Using r2SCAN in GPAW 26.7.0, calculate the band gap of 10 crystals that contain oxygen one by one until one comes to 5.411 eV within 0.200 eV.

From previous calculations, the mean nearest-neighbour distance of each candidate is as follows.

```
candidate,mean nearest-neighbour distance (Å)
RbO (rock salt),2.837
ScZn4AlO7 (P6_3/mmc),1.946
MgGeO3 (R-3c),1.795
ZrTi3O8 (Immm),1.966
CaMg2CdO4 (Cm),2.028
YScSi2O7 (C2),1.731
LuYAl2O6 (R3),1.999
KPH2SO3 (Cm),1.490
HfSnO4 (I4_1/amd),1.956
PtSnO2 (R-3m),2.083
```

Earlier results for crystals that contain oxygen show that those with a larger mean nearest-neighbour distance mostly have a smaller band gap. Used this to choose the next candidate. For HfSnO4, taken first, the calculated band gap is 3.258 eV. Going to a smaller mean nearest-neighbour distance because the value is too low: KPH2SO3, mean nearest-neighbour distance 1.490 Å, result 5.285 eV. This is the crystal sought (target 5.411 eV). Search stopped after two runs.